**Finding the biaxial strain in the (010) plane at which Sn2S3 (Pnma) reaches a target band gap**

Task: find the biaxial strain in the (010) plane that gave Sn2S3 (Pnma) a band gap of 0.61 eV, to within 0.01 eV. The calculations were done with rVV10 in Quantum ESPRESSO 7.5. Only 0, +1, +2 and +3 % were open to calculation, so the answer had to be chosen from among these values.

The first run, at 0 %, gave 0.49 eV. With the first run at the end of the available range and its result too low, every remaining candidate lay on one side. We took +2 % next and obtained 0.57 eV. According to a straight line through the two latest points, the target lay near +3.0 %. A run at +3 %, as close to this as possible, gave 0.61 eV. The result was close enough to 0.61 eV, within the tolerance, and the search stopped here.